We look for the strain along [001] under uniaxial stress that gives Cs2AgAsCl6 (Fm-3m) a volume per atom of 28.299 Å³, within 0.020 Å³. Each run is a PET-MAD-S 1.6 calculation in UPET. Runs were possible at a fixed set of settings only. These were -1.2, 0, +1.2 and +2.4 %.

A first calculation at 0 % gives 28.417 Å³. The current value is too high. Here the physics helps, since stretching a crystal usually gives it more volume. The next setting is therefore -1.2 %. It gives 28.287 Å³. This is close enough to the target of 28.299 Å³. The search stops after two runs. Between the runs, interpolation places the exact target of 28.299 Å³ at around -1.09 %.